The question here is what biaxial strain in the (001) plane brings the phonon-limited electron mobility at 300 K of GaBP2 (P-4m2) to 1232 cm²/(V s), within 3 cm²/(V s). Runs with PBEsol in Quantum ESPRESSO are used to find it. Mobilities combine HSE06 bands (VASP) with GGA electron–phonon couplings (Quantum ESPRESSO). The settings covered by the runs are -1.5, -1, -0.5 and 0 %. No other settings can be checked with this data.

Starting at 0 %, the calculation gives 1191 cm²/(V s).

The first run used a setting at one end of the available range, and its value came out too low. Only settings on one side of it remain, so the next run uses −1 %. It gives 1231 cm²/(V s). This is within the tolerance, and the search ends after two runs.